### Searching films with (11-20) faces for a target electron affinity

The aim is to find, among 12 films with (11-20) faces, a crystal whose electron affinity is 4.33 eV within 0.10 eV. Each candidate is calculated in turn with AM05 in SIESTA. Before these calculations, all structures had been relaxed with r2SCAN.

Earlier calculations give the band gap of each candidate, as listed below.

```
candidate,crystal structure,film,band gap (eV)
Cd4TeS3(11-20),R-3m,7.8 Å,0.4
AlGa4P5(11-20),R3m,3.8 Å,2.0
Ti2Pt2SiGe(11-20),R3m,10.4 Å,0.2
LaLuO3(11-20),P3m1,3.7 Å,3.3
Ca2PI(11-20),R-3m,4.3 Å,2.1
LiNbO3(11-20),R3c,10.3 Å,3.1
Zn2Cd3Se2S3(11-20),R3m,6.1 Å,2.1
Cd5SeS4(11-20),R3m,8.3 Å,1.8
Al2InPN2(11-20),P3m1,5.2 Å,0.6
Al4GaAsP4(11-20),R3m,5.8 Å,0.4
MnZn4Se5(11-20),R3m,6.1 Å,0.7
CdSnPbTe3(11-20),P3m1,8.8 Å,0.6
```

Earlier results for films with (11-20) faces show that those with a larger band gap mostly have a smaller electron affinity, and this guides the choice.

The first calculation, for Ca2PI(11-20), gives 1.44 eV. That is too low, so a crystal with a smaller band gap comes next: Cd4TeS3(11-20), with 0.4 eV. It gives 4.61 eV. That is too high, so a crystal with a larger band gap comes next: MnZn4Se5(11-20), with 0.7 eV. It gives 4.32 eV. It is therefore the crystal that was sought, and no further candidates need checking.